This experiment determines, with revTPSS in VASP, the pressure at which RbBr (rock salt) has a band gap within 0.02 eV of 4.85 eV. No setting other than 0, 1, 2, 3 and 4 GPa can be used in the runs.

Starting at 0 GPa, the calculation yields 4.68 eV. Since the result at the extreme setting was already too low, the search continues on the one remaining side with 1 GPa, which gives 4.84 eV. The result agrees with the target of 4.85 eV to within the tolerance, so the search is complete after two runs.